Among 12 films with (100) faces, the one with an electron affinity of 4.59 eV, within 0.20 eV, was sought by calculating one candidate after another with r2SCAN in the unnamed plane-wave code.

Previous calculations supply the band gap for all candidates, listed in the table that follows.

| candidate | crystal structure | film | band gap (eV) |
|---|---|---|---|
| Y2ScInN4(100) | I-4m2 | 9.6 Å | 1.6 |
| Zn5TeSe2S2(100) | Imm2 | 6.0 Å | 1.9 |
| Mg2ZnCd2S5(100) | Imm2 | 6.0 Å | 2.5 |
| Li2MgZrO4(100) | I-4m2 | 4.2 Å | 4.4 |
| Cu2SiTe3(100) | Imm2 | 4.2 Å | 0.9 |
| WO3(100) | P4/ncc | 10.5 Å | 1.8 |
| SrTiO3(100) | I4/mcm | 11.1 Å | 2.9 |
| Ag2HgGeSe4(100) | I-42m | 14.7 Å | 0.7 |
| HfO2(100) | P4_2/nmc | 9.0 Å | 3.7 |
| Mg2InCuS4(100) | I-42m | 14.0 Å | 1.4 |
| PbO2(100) | Pbcn | 10.1 Å | 0.5 |
| BaAgSeF(100) | P4/nmm | 8.6 Å | 1.6 |

Earlier results for films with (100) faces show that those with a larger band gap mostly have a smaller electron affinity, and this guided the choice of candidates.

For BaAgSeF(100), the first candidate, the calculated electron affinity is 2.24 eV.

The value is too low, which points to a crystal with a smaller band gap, and PbO2(100), whose band gap is 0.5 eV, yields 7.59 eV.

A linear estimate from the two latest results places the target near a band gap of 1.1 eV, so Cu2SiTe3(100), whose band gap of 0.9 eV is the closest among those remaining, is next. It gives 3.87 eV.

A straight line through the last two results puts the target at a band gap of about 0.8 eV. Of the candidates left, Ag2HgGeSe4(100) comes nearest, at 0.7 eV, and it gives 5.37 eV.

No untried candidate lies in the range where the search now points. The results so far, read together with the guiding rule, indicate a band gap between 0.7 eV and 0.9 eV for the wanted crystal, and every candidate not yet computed lies outside it. The search therefore concludes here, with Cu2SiTe3(100) at 3.87 eV as the closest result.